A search among elemental crystals for a given product of resistivity and mean free path

Among 12 elemental crystals, a crystal is sought whose product of resistivity and mean free path lies within 0.20 ×10⁻¹⁶ Ω m² of 9.26 ×10⁻¹⁶ Ω m². The product of resistivity and mean free path is obtained candidate by candidate from LAK calculations in VASP. The table below records the volume per atom of the candidates, taken from earlier calculations.

```json
[
  {"candidate": "Cr (bcc)", "volume per atom (Å³)": 11.7},
  {"candidate": "K (bcc)", "volume per atom (Å³)": 73.4},
  {"candidate": "Ir (fcc)", "volume per atom (Å³)": 14.6},
  {"candidate": "Ru (hcp)", "volume per atom (Å³)": 14.1},
  {"candidate": "Al (fcc)", "volume per atom (Å³)": 15.8},
  {"candidate": "Li (fcc)", "volume per atom (Å³)": 20.9},
  {"candidate": "Ru (fcc)", "volume per atom (Å³)": 14.1},
  {"candidate": "Sn (I4_1/amd)", "volume per atom (Å³)": 30.0},
  {"candidate": "Si (I4_1/amd)", "volume per atom (Å³)": 14.9},
  {"candidate": "Ir (hcp)", "volume per atom (Å³)": 14.7},
  {"candidate": "Mo (bcc)", "volume per atom (Å³)": 16.3},
  {"candidate": "Re (fcc)", "volume per atom (Å³)": 15.0}
]
```

The choice among the candidates draws on earlier results for elemental crystals, in which those with a larger volume per atom mostly also have a larger product of resistivity and mean free path.

The first candidate is Al, whose product of resistivity and mean free path comes out as 5.47 ×10⁻¹⁶ Ω m².

Because the result is too low, a candidate with a larger volume per atom followed, namely Sn with 30.0 Å³. The calculated value is 9.13 ×10⁻¹⁶ Ω m².

This identifies the crystal sought, and no further candidates need to be examined.